## CoPSe3 (R-3): adjusting the pressure to reach a given mean nearest-neighbour distance

Our question concerns CoPSe3 (R-3): what pressure brings its mean nearest-neighbour distance to 2.340 Å, give or take 0.002 Å? To find out, we run rev-vdW-DF2 calculations in VASP. For this task, the runs have been set up at 0, 2, 4 and 8 GPa and at no other settings.

Our first run is at 2 GPa, and it comes out at 2.348 Å. Our current result is too high, and we know that pressure usually brings the atoms closer together. This tells us which side of the range to search, and the next run, with 8 GPa, gives 2.320 Å.

The linear estimate based on the last two runs is about 3.7 GPa. Since 4 GPa is the nearest setting we have, we run there and find 2.339 Å. The result is within the accepted tolerance, so we can stop.

Here are all the runs from this section, listed in the order they were carried out.

| pressure (GPa) | mean nearest-neighbour distance (Å) |
|---|---|
| 2 | 2.348 |
| 8 | 2.320 |
| 4 | 2.339 |